We search for the strain along [001] under uniaxial stress that brings the minimum optical phonon frequency of TaAl (P4/mmm) to 216 cm⁻¹ within 1 cm⁻¹, using PBEsol in GPAW. Runs are available at -1, 0, +1 and +2 % and at no other setting.

Our first run uses 0 % and returns 218 cm⁻¹. This is too high, and one run does not show which way to go, so we try -1 % next. It gives 223 cm⁻¹.

The last step goes the wrong way, so we try +1 %, on the other side. It gives 213 cm⁻¹. Settings 0 % and +1 % are neighbours, and their results enclose the target of 216 cm⁻¹. Neither result lies within the tolerance, so the search stops without a match. The nearest result belongs to 0 % (218 cm⁻¹), and a straight line between the two reaches 216 cm⁻¹ at roughly +0.4 %.